A lattice parameter c of 2.5150 Å, within 0.0800 Å, is sought among 10 crystals of the WC type. For this purpose, the candidates are calculated individually with GPAW 26.7.0 at the PBEsol level. The mean atomic mass of each candidate is already known and is listed in the following table.

<table>
<tr><th>candidate</th><th>mean atomic mass (u)</th></tr>
<tr><td>InN</td><td>64.41</td></tr>
<tr><td>SiC</td><td>20.05</td></tr>
<tr><td>CrP</td><td>41.48</td></tr>
<tr><td>TiRh</td><td>75.39</td></tr>
<tr><td>TiO</td><td>31.93</td></tr>
<tr><td>SnSb</td><td>120.23</td></tr>
<tr><td>CuIr</td><td>127.88</td></tr>
<tr><td>AgRu</td><td>104.47</td></tr>
<tr><td>MoC</td><td>53.98</td></tr>
<tr><td>GaP</td><td>50.35</td></tr>
</table>

Candidates were chosen with reference to earlier results for crystals of the WC type, which show that a higher mean atomic mass mostly goes with a larger lattice parameter c. A first calculation is performed for SnSb and yields a lattice parameter c of 5.7328 Å. As the value exceeds the target, a candidate with a lower mean atomic mass is chosen, namely TiO (31.93 u), which yields 2.8008 Å. Assuming a linear relation between the last two points, the target corresponds to a mean atomic mass of roughly 23.32 u. Among the candidates left, SiC is closest at 20.05 u, and it yields 2.5681 Å. This crystal is thus the one sought, and no further candidates were calculated. In total, three runs were made.